A target electron affinity among films that contain oxygen

Calculations with HSE06 in the unnamed plane-wave code are made, candidate by candidate, to find which of 9 films that contain oxygen reaches an electron affinity of 2.722 eV within 0.100 eV. The geometries used here were obtained from an earlier relaxation with PBEsol.

Values of band gap from earlier calculations are available for all candidates. They are given below.

| candidate | crystal structure | film | band gap (eV) |
|---|---|---|---|
| BaCaCu2O3(100) | – | 13 Å, Ca at the surface | 3.05 |
| Hf2SO3(110) | – | 11 Å, S at the surface | 0.55 |
| SrO2(100) | – | 10 Å, O at the surface | 4.00 |
| La2MgHfO6(11-20) | – | 11 Å, O at the surface | 5.18 |
| Cd2H2BrClO2(11-20) | P3m1 | 3.7 Å | 4.81 |
| Ca3CdO4(110) | P4/mmm | 11.9 Å | 3.25 |
| Mg2ZnO3(11-20) | P-3m1 | 7.5 Å | 2.70 |
| TiO2(001) | I4_1/amd | 9.6 Å | 2.88 |
| GaCuO2(100) | Pna2_1 | 13.3 Å | 1.03 |

Among films that contain oxygen, a larger band gap has mostly gone with a smaller electron affinity in earlier results. The choice of candidate is guided by this. A value of 1.545 eV is calculated for the first candidate, La2MgHfO6(11-20). With the result too low, SrO2(100) is calculated next, as its band gap of 4.00 eV is smaller. The value obtained is 1.109 eV. The value obtained for SrO2(100) moved in the wrong direction, so the band gap alone does not decide the outcome. Further candidates are calculated. A smaller band gap is sought because the last value is too low. The candidate Mg2ZnO3(11-20) (2.70 eV) is taken and gives 2.759 eV. The crystal sought is thereby found, and no further candidates are examined.